The task is to find the biaxial strain in the (001) plane that brings the minimum direct gap of CaTiO3 (cubic perovskite) to 2.393 eV, within 0.002 eV. Each run is a calculation with PBE in Quantum ESPRESSO 7.5. The choice of setting is limited. A run can be made at -1, 0, +1 and +2 % only.

The search starts at +1 %, which gives 2.347 eV. This is too low. One run does not show which way to go. A second run is therefore made at +2 %. It gives 2.302 eV. A straight line through the two latest results suggests about 0.0 %. Since 0 % is the nearest setting, we run there. It gives 2.393 eV. This is within the tolerance. No further run is needed.